We search for the pressure that brings the lattice parameter a of HfTi3Si4 (Pmmm) to 3.607 Å ± 0.002 Å. All runs use LDA in SIESTA. The choice of setting is limited to 0, 2.5, 5 and 7.5 GPa.

The search begins at 2.5 GPa, which gives 3.634 Å.

So far the value is too high. We know that pressure usually shortens the lattice parameters. The search therefore moves to 5 GPa and obtains 3.620 Å.

Drawing a straight line through the last two results gives about 7.3 GPa. At 7.5 GPa, the nearest setting, the result is 3.608 Å.

This is within the tolerance, so the search ends.